## How the pressure can be chosen to give FeC5O5 (C2/c) a set maximum zone-centre phonon frequency without LO shift

We now ask at which pressure the maximum zone-centre phonon frequency without LO shift of FeC5O5 (C2/c) reaches 2119 cm⁻¹, to within 2 cm⁻¹, and we answer this with calculations using PET-OMAD-S+D3(BJ) in UPET. Here the choice is limited: a run can be performed at 0, 1.5, 3 and 4.5 GPa, and at no other setting.

At 0 GPa, the first calculation gives a value of 2095 cm⁻¹. A value that is too low at an end of the range tells us which way to go, since settings exist on one side only. The next step is 3 GPa, and this run gives 2114 cm⁻¹. That step moved the right way yet fell short, so the next run is at 4.5 GPa, further along, and it yields 2122 cm⁻¹. Between the neighbouring settings 3 GPa and 4.5 GPa the result passes through the target of 2119 cm⁻¹, but neither of them lands within the tolerance. The best we can offer is 4.5 GPa, at 2122 cm⁻¹. A straight line through the two results suggests that the target corresponds to roughly 3.9 GPa.